## Search of crystals that contain tin for a given effective hole mass

Which of 10 crystals that contain tin has an effective hole mass of 0.13 mₑ, within 0.03 mₑ? The effective hole mass is calculated with GLLB-SC in GPAW 26.7.0, one candidate at a time. Structures had been relaxed with rVV10 before these calculations.

Earlier calculations provide the band gap of every candidate, listed below.

| candidate | structure | band gap (eV) |
|---|---|---|
| SnPb3TeSe3 | Pm | 0.562 |
| GeSn3I8 | R-3m | 2.742 |
| CdSnO2 | P4/nmm | 1.770 |
| Ge2SnPbSe3S | Cm | 1.534 |
| Ge4Sn2Pb2SeS7 | Cm | 1.823 |
| GeSnBi4Se8 | C2/m | 0.789 |
| Sn3Pb3Te3SeS2 | Cm | 0.742 |
| Ge4Sn4Te9S3 | P1 | 0.685 |
| Ge2Sn2TeS5 | P2_1 | 1.907 |
| Ge2Sn2Te3S3 | P2_1 | 0.635 |

Among crystals that contain tin, those with a larger band gap have mostly had a larger effective hole mass in earlier results, and the choice of candidates follows this. Starting with Ge4Sn2Pb2SeS7 gives 0.79 mₑ. Too high, hence a smaller band gap. SnPb3TeSe3, at 0.562 eV, gives 0.15 mₑ. The value falls inside the tolerance, so the search stops with this crystal.